Minimum direct gap of Ga5As4P (Imm2) as a function of biaxial strain in the (001) plane

Using GPAW with HSE06@PBE, we search for the biaxial strain in the (001) plane that brings the minimum direct gap of Ga5As4P (Imm2) to 1.09 eV within 0.05 eV. All crystal structures had been relaxed with r2SCAN prior to these calculations. The accessible settings are restricted to -1.5, 0, +1.5 and +3 %.

We begin at 0 % and obtain 1.50 eV. Too high, but the trend is not yet known. A second run at -1.5 % yields 1.59 eV. The last step moved the wrong way. The next run, at +1.5 %, gives 1.23 eV. The last two results, joined by a straight line, meet the target near +2.7 %. At +3 %, the closest available setting, the value is 0.98 eV. No available setting reaches the target of 1.09 eV within tolerance. The results for the neighbours +1.5 % and +3 % lie on either side, with +3 % closest at 0.98 eV. A straight line between them meets the target at about +2.3 %.